## Ga2PN (Cm): finding the share of Ga replaced by Al that gives the wanted volume per atom

Here we look for a share of Ga replaced by Al that brings the volume per atom of Ga2PN (Cm) to 14.817 Å³. The tolerance is 0.030 Å³. The runs use PET-MAD-S 1.6 in UPET. Pick from 0, 37.5, 62.5, 87.5 and 100 %. Those are the only settings we can run.

The first run, at 0 %, gives 15.332 Å³. The first run sat at one end of the settings, and the value was too high. There is nowhere to go but the other way. So the next run uses 62.5 %, which gives 15.016 Å³. That step went the right way, but not far enough. The next run is at 100 %, further on. It gives 14.719 Å³. A straight line through the last two points meets the target at roughly 88 %. So we try 87.5 % next. The result is 14.822 Å³. That is within the tolerance, so the search stops here.